The share of S replaced by Se at which Na5InS4 (P2_1/m) attains a prescribed lattice parameter b

The lattice parameter b of Na5InS4 (P2_1/m) is to be brought to 8.8650 Å, within 0.0200 Å, by choosing the share of S replaced by Se. Calculations use MACE-MPA-0 in MACE. Only the settings 0, 37.5, 50, 87.5 and 100 % are available for calculation.

At 37.5 %, the first run yields 9.0864 Å. This is above the target. Since one run gives no direction, a second is made at 0 %. The result is 8.8576 Å. The target is met within the tolerance. The search ends with this run. Interpolation between the runs puts exactly 8.8650 Å at about 1.2 %.